At which pressure does the elastic constant C44 of HfB2 (P6/mmm) come to 309 GPa, within a tolerance of 2 GPa? To answer this, a series of PBEsol calculations was run in Quantum ESPRESSO. Calculations are available only at 0, 2.5, 5 and 10 GPa, so the answer can be given only in terms of these settings.

Starting at 2.5 GPa, the first run returns 284 GPa. This value is below the target, and to find out which way to proceed a second run is made at 5 GPa, which gives 292 GPa. Drawing a straight line through the two most recent runs places the target at roughly 10.3 GPa, so the next run is made at the nearest available setting, 10 GPa, and gives 308 GPa. Since this agrees with the target of 309 GPa within the tolerance, no further runs are needed.